## Tuning the lattice parameter c of SrBi2O6 (P-31m) by pressure

Exercise: at which pressure does the lattice parameter c of SrBi2O6 (P-31m) reach 5.20 Å, within 0.02 Å? We answer this with PET-OMAD-S calculations in UPET. Consider only 0, 2.5, 5 and 7.5 GPa, since runs at any other setting are not possible here.

The run at 0 GPa returns 5.33 Å. The current result is too high. It is known that pressure usually shortens the lattice parameters. The search therefore moves to 2.5 GPa, which gives 5.21 Å. The tolerance is satisfied, and the search is complete.